# Which of the crystals of two elements has the maximum zone-centre phonon frequency without LO shift we want?

There are 11 crystals of two elements to choose from, and the target is a maximum zone-centre phonon frequency without LO shift of 407 cm⁻¹, within 10 cm⁻¹. Each candidate gets its own MACE-MPA-0 calculation in MACE. Each candidate's mean nearest-neighbour distance has been calculated before, and the values are listed below.

| candidate | mean nearest-neighbour distance (Å) |
|---|---|
| Hf2N (CdI2 type) | 2.255 |
| ZrPt (CsCl type) | 2.911 |
| Co2Cu3 (Immm) | 2.482 |
| SiGe (Pmma) | 2.394 |
| Si3P4 (P-43m) | 2.281 |
| PtSb2 (Pa-3) | 2.716 |
| Au8S (Immm) | 2.555 |
| NbNi4 (I4/m) | 2.524 |
| SiGe2 (I-4m2) | 2.425 |
| MoB (Cmcm) | 2.086 |
| V7Mn (I4/mmm) | 2.550 |

Guided by earlier results for crystals of two elements, the search relies on the finding that those with a larger mean nearest-neighbour distance mostly show a lower maximum zone-centre phonon frequency without LO shift. Starting with ZrPt, the calculation gives 88 cm⁻¹. Below the target, then. Next in line is Co2Cu3, chosen for its smaller mean nearest-neighbour distance of 2.482 Å, and it gives 231 cm⁻¹. Since the value is below the target, Si3P4 follows, its mean nearest-neighbour distance of 2.281 Å being smaller. It returns 439 cm⁻¹. Above the target, then. Next in line is SiGe, chosen for its larger mean nearest-neighbour distance of 2.394 Å, and it gives 413 cm⁻¹. This is the crystal the search was looking for, found after four runs.